The target is a work function of 4.70 eV, with a tolerance of 0.02 eV, among 11 films with (001) faces that contain germanium. Each candidate is calculated in turn with r2SCAN in VASP 6.6.1. From earlier calculations, the candidates have the following values of the mean nearest-neighbour distance.

```
candidate         crystal structure    film  mean nearest-neighbour distance (Å)
PtGe(001)                      Pnma  12.1 Å                                 2.48
BaPtGe(001)                   P2_13  13.5 Å                                 2.65
TiTa2Si3Ge3(001)                 C2  20.0 Å                                 2.59
HfTa2Ge6(001)                  C222   6.8 Å                                 2.65
TiGe2(001)                     Fddd  10.9 Å                                 2.62
GeC(001)                  rock salt  10.8 Å                                 2.14
HfGe2(001)                     Cmcm   9.4 Å                                 2.63
Co2SiGe(001)                   P2_1   4.5 Å                                 2.27
Ta3Si5Ge(001)                    C2   6.6 Å                                 2.59
RhGe(001)                      Pnma   6.5 Å                                 2.44
CoGe(001)                     P2_13   6.9 Å                                 2.35
```

Within films with (001) faces that contain germanium, earlier results point to a smaller work function for those with a larger mean nearest-neighbour distance, in most cases. This serves as a guide in the search. The first candidate is TiGe2(001), and its work function comes out as 4.16 eV. The result falls short of the target. Moving to a smaller mean nearest-neighbour distance, the next candidate is RhGe(001) (2.44 Å), which gives 4.77 eV. Following a straight line through the previous two results, a mean nearest-neighbour distance of about 2.46 Å should hit the target. The candidate nearest to that is PtGe(001) (2.48 Å), giving 4.70 eV. This crystal is the one that was looked for, found after three runs.